Question: at which biaxial strain in the (0001) plane does the minimum direct gap of CaZrO3 (P3m1) reach 3.654 eV, within 0.004 eV? The answer is obtained from LDA calculations in VASP. Calculations are available only at -2, -1, 0, +1 and +2 %.

Starting at +1 %, the value obtained is 3.644 eV. This is too low. The direction of the dependence is not yet known, so a second run is made at -1 %. It gives 3.578 eV. That step went the wrong way, so the setting is changed to the other side, +2 %. Result: 3.655 eV. The deviation from the target 3.654 eV is within the tolerance, so the search stops here.